Which of 12 crystals that contain titanium has a maximum atomic spin moment of 1.2 μB, within 0.1 μB? Candidates are calculated one by one with optB88-vdW in SIESTA. These calculations used structures already relaxed with PBEsol. Earlier calculations give the density of states near the Fermi level of each candidate:

```
candidate,DOS within 0.2 eV of the Fermi level (states/eV per atom)
TiCrO4 (Cmmm),0.27
TiTaO4 (Cmmm),0.52
TiCo2Ag (Pmm2),0.94
Ca3TiAs2C (P-6m2),0.57
TiRuO4 (Cmmm),0.59
TiCrCN (R3m),0.68
TiFe3N (Pm-3m),0.74
TiNbCrN3 (P3m1),0.39
TiVO4 (Cmmm),0.47
Ti3CrN4 (C2/m),0.37
Ti4Co5Ni (P4/mmm),1.10
TiCrB3 (Cmcm),0.43
```

The choice rests on earlier results for crystals that contain titanium. There, the maximum atomic spin moment is mostly smaller where the density of states near the Fermi level is higher.

First up: TiFe3N. Result: 0.7 μB.

Too low. A crystal with a lower density of states near the Fermi level comes next: Ca3TiAs2C, at 0.57 states/eV per atom. It gives 0.8 μB.

Below target, so TiCrB3 is chosen for its lower density of states near the Fermi level of 0.43 states/eV per atom. It yields 1.1 μB.

That matches 1.2 μB within the tolerance, so this is the crystal.